The question addressed was which of 10 crystals of space group I-4 that contain selenium would have a lattice parameter a of 5.66 Å with a tolerance of 0.01 Å. Calculations with LDA in Quantum ESPRESSO were performed on one candidate at a time. Values of the mean atomic mass, already known for every candidate, are given in the table below.

| candidate | mean atomic mass (u) |
|---|---|
| HgAl2Se4 | 81.49 |
| In2CdSe4 | 93.99 |
| AlInHgSe4 | 94.04 |
| Sc2CdSe4 | 74.03 |
| ZnGa2Se4 | 74.39 |
| AlPSe4 | 62.31 |
| ZnAl2Se4 | 62.18 |
| In2HgSe4 | 106.59 |
| AlCu2BSe4 | 60.10 |
| Ga2CdSe4 | 81.11 |

For crystals of space group I-4 that contain selenium, previous results indicated that the mean atomic mass and the lattice parameter a mostly rose together, those with a higher mean atomic mass having a larger lattice parameter a. This informed the selection.

Starting with AlCu2BSe4, the calculation gave 5.32 Å. The value lay below the target, so the search moved to a higher mean atomic mass. For AlInHgSe4, with 94.04 u, the calculation gave 5.80 Å. A linear estimate based on the last two results gave a mean atomic mass of about 84.14 u. The candidate HgAl2Se4, with 81.49 u, was closest and resulted in 5.65 Å. With this result the search was complete, as the crystal met the target.